Which of the crystals that contain germanium has the desired volume per atom?

The aim was to find, among 14 crystals that contain germanium, a crystal whose volume per atom is 20.8 Å³ to within 0.7 Å³. Each candidate was calculated separately using r2SCAN in VASP.

Below, the candidates are listed with their mean atomic mass, known in advance.

```
candidate	structure	mean atomic mass (u)
Zn2GeSnAs4	Aem2	77.72
MgZn3Si2Ge2O12	P1	30.69
BaScGeF	P4/nmm	68.48
Ge2Sn	I4_1/amd	87.99
TiGe	P-3m1	60.25
Ni3IrSi3Ge	R3	65.65
ZnGeAs2	Aem2	71.96
GeO2	C2/m	34.88
Mo3Si4Ge2	C2	60.61
GeSnO4	Pmmm	42.56
Rb2GeF6	Fm-3m	39.73
V3WSi2Ge2	Pm	67.26
HfSi2GeS8	P3m1	46.98
HfSiGeSnO8	Cmm2	43.83
```

Earlier results for crystals that contain germanium show that those with a higher mean atomic mass mostly also have a larger volume per atom, and this is used to guide the choice of candidates.

For the first candidate, ZnGeAs2, the volume per atom comes out as 22.7 Å³. Since the result is above the target, I chose a crystal with a lower mean atomic mass, namely BaScGeF (68.48 u), which gave 25.3 Å³. The result for BaScGeF moved away from the target, against the rule of thumb, so the mean atomic mass is evidently not all that counts. Since the result is above the target, I chose a crystal with a lower mean atomic mass, namely TiGe (60.25 u), which gave 20.4 Å³. This is the crystal in question, and the search ends after three runs.